### Matching a required effective hole mass within crystals that contain caesium

The effective hole mass of 14 crystals that contain caesium is calculated one candidate at a time, with r2SCAN in VASP 6.6.1, until one reaches 0.446 mₑ within 0.070 mₑ.

For each candidate, the band gap from earlier calculations is:

| candidate | band gap (eV) |
|---|---|
| Cs2TeI3Cl3 (Fmm2) | 1.887 |
| CsBaBr3 (Pnma) | 5.017 |
| Cs3SnPb2I9 (P-3m1) | 1.258 |
| CsSnI2Br (Imma) | 0.460 |
| Cs2AgSbBr6 (Fm-3m) | 1.105 |
| Cs4Sn3PbBr12 (Im-3m) | 0.950 |
| CsCaIBr2 (P4/mmm) | 4.809 |
| Cs3P2Br4Cl5 (P1) | 2.093 |
| Cs2AgBiI5Br (I4mm) | 1.162 |
| Cs2CuBiBr6 (Fm-3m) | 0.870 |
| CsBaI3 (Cmcm) | 4.149 |
| CsLiMoS4 (F-43m) | 1.816 |
| CsRb3Na2O6 (Pmm2) | 1.188 |
| Cs2ZnPbBr6 (P4/mmm) | 1.375 |

Within crystals that contain caesium, earlier results show band gap and effective hole mass mostly rising together, a larger band gap with a larger effective hole mass. This guides the search.

First candidate: CsLiMoS4. Its effective hole mass comes out as 1.244 mₑ. The value lies above the target, so Cs2CuBiBr6 is chosen for its smaller band gap, 0.870 eV. It yields 0.438 mₑ. This is within the tolerance, and the search stops at this crystal after two runs.